## Matching a set ionisation energy among films that contain germanium

The question is which of 10 films that contain germanium reaches an ionisation energy of 8.9 eV, within 0.1 eV. Candidates are calculated one after another using r2SCAN in the unnamed code. Earlier calculations give the band gap of every candidate:

```
candidate        crystal structure                    film  band gap (eV)
CdGeAs2(110)                     –  8 Å, As at the surface            0.8
LiGeBO4(100)                   I-4                   9.0 Å            4.1
GeSnSb2Te5(010)                 Cm                   6.2 Å            1.0
Si3Ge(11-20)                  P3m1        15.6 Å, H-capped            1.1
ZrGeO4(010)                   Cmmm                  10.0 Å            1.2
Ca2Ge3O8(110)                 C2/m                  15.4 Å            3.7
SrGeF6(110)                  Fm-3m                   5.9 Å            6.4
LiGe2N3(110)                Cmc2_1                   9.6 Å            2.9
GeSn3C2(11-20)                P3m1                   7.6 Å            0.4
MgGeP2(010)                 Pna2_1                  16.3 Å            1.6
```

Among films that contain germanium, a larger band gap has mostly gone with a higher ionisation energy in earlier results, so that guides which candidate to try.

Starting with ZrGeO4(010): 7.2 eV. Since the value is too low, Ca2Ge3O8(110) is tried next for its larger band gap of 3.7 eV. It gives 7.0 eV. For Ca2Ge3O8(110) the value moved away from the target, against the rule of thumb. The band gap alone does not decide, and the search continues. To raise the result, the next crystal has a larger band gap: SrGeF6(110), at 6.4 eV. Its calculation gives 8.9 eV. The search ends here, with this crystal as the answer.